Among 11 crystals of space group C2/m, we look for one with a volume per atom of 11.897 Å³ within 0.800 Å³. LDA calculations in CP2K handle one candidate after the other.

Each candidate comes with a known mean atomic mass, listed below.

```
candidate	mean atomic mass (u)
SnSeS	76.58
MnFe3	55.62
GaCuI4	106.81
Sn2OF2	58.28
Ti5CN4	30.74
Ni3Sn2Sb2	93.86
Sc6InBiN8	44.10
CdSnI4	123.12
ScAl2In2N5	39.86
Al3Ni2Cu3	48.62
Ti5VN6	31.19
```

Among crystals of space group C2/m, a higher mean atomic mass mostly goes with a larger volume per atom, according to earlier results. The search uses this to pick candidates.

We start with Sn2OF2, whose volume per atom comes out as 17.173 Å³.

Too high, so we choose Sc6InBiN8, whose mean atomic mass is lower at 44.10 u. Its result is 11.725 Å³.

This crystal reaches the target of 11.897 Å³ within the tolerance, and the search stops.